Using SevenNet-l3i5 in SevenNet, I calculate the elastic constant C44 of one candidate at a time, looking among 13 crystals that contain bismuth for a value of 42 GPa within 2 GPa.

For each candidate, the volume per atom is already known from earlier calculations:

| candidate | volume per atom (Å³) |
|---|---|
| NaNb2BiO6 (Fm-3m) | 13.336 |
| RuBiO3 (R3m) | 13.614 |
| BaRuBi2 (I4/mmm) | 32.471 |
| LiBiO3 (R-3) | 13.066 |
| PbBiO3 (cubic perovskite) | 16.680 |
| SnPbBi2O6 (R-3) | 16.946 |
| Ag3Bi2SbS6 (P-3m1) | 22.284 |
| CuBiO3 (R-3c) | 13.935 |
| LaAl2BiO6 (Fm-3m) | 10.998 |
| Li2NbBiO6 (P4/m) | 12.624 |
| CsBiF4 (R-3m) | 20.358 |
| GdBi (rock salt) | 32.885 |
| Cs2Pb3Bi (R-3m) | 39.795 |

Earlier results for crystals that contain bismuth show that those with a larger volume per atom mostly have a lower elastic constant C44. I use this to guide the choice.

The search begins with LiBiO3, with an elastic constant C44 of 5 GPa.

That is too low, so I turn to a crystal with a smaller volume per atom: LaAl2BiO6, at 10.998 Å³. It gives 134 GPa.

A straight line through the last two results puts the target at a volume per atom of about 12.473 Å³. Of those left, Li2NbBiO6 comes nearest (12.624 Å³), and it gives 43 GPa.

That puts it within the tolerance of the target, so this is the crystal sought, found after three runs.